This section finds, by PBEsol calculations in the unnamed code, the biaxial strain in the (001) plane at which the mean nearest-neighbour distance of Th3Al2 (P4/mbm) comes within 0.0040 Å of 3.0307 Å. Calculations are available only at -1.5, 0, +1.5 and +3 %.

Run 1: +3 %, result 3.0554 Å.

The result is too high. The next setting, 0 %, was taken on the side indicated by the fact that stretching a crystal usually moves its atoms apart. It gave 3.0017 Å.

A straight line through the last two runs reaches the target at about +1.6 %. The nearest available setting is +1.5 %, which gives 3.0304 Å.

This satisfies the tolerance for the target value 3.0307 Å, and the search ends after three runs.